To find a crystal with an elastic constant C13 of 58 GPa (within 3 GPa) among 11 crystals that contain gallium, I ran r2SCAN calculations in VASP, one candidate after another.

From earlier calculations, the formation energy of each candidate is as follows:

| candidate | formation energy (eV/atom) |
|---|---|
| GaBAs2 (P-4m2) | -0.0891 |
| YSc2GaN4 (R-3m) | -1.5868 |
| Ga5InAs6 (P3m1) | -0.4273 |
| Ga4SeC2S (I-4) | -0.2430 |
| GaBiTeO6 (P312) | -1.5448 |
| Sc2GaN3 (I4/mmm) | -1.4887 |
| Ga2HgTe4 (I-42m) | -0.3560 |
| GaInCu2O4 (P-3m1) | -1.3897 |
| Ga2SbAs (P3m1) | -0.2915 |
| YGa2 (P6/mmm) | -0.7871 |
| Ga2CdSiAs4 (I-42m) | -0.3202 |

I chose candidates with one trend in mind: in earlier results for crystals that contain gallium, those with a higher formation energy tend to have a lower elastic constant C13. Sc2GaN3 was calculated first and gave an elastic constant C13 of 140 GPa. Being above the target, this pointed towards a higher formation energy, so I took Ga4SeC2S next, with a formation energy of -0.2430 eV/atom, and got 81 GPa. Too high, so I moved to a crystal with a higher formation energy, namely GaBAs2 (-0.0891 eV/atom), which gave 59 GPa. So this is the crystal in question, and the search ended after three runs.